We want to find the share of Se replaced by S at which Ga2CuPSe2 (I-4m2) has a Debye temperature of 329.41 K, to within 3.00 K, using PET-OMAD-S calculations in UPET 0.3.1. Calculations are available only at the following settings: 0, 25, 50, 75 and 100 %.

A first calculation at 75 % yields 346.10 K. This is too high, and from one run alone we cannot tell which way to go. A second run at 50 % gives 330.63 K. Since this agrees with 329.41 K within the tolerance, the search is complete after two runs.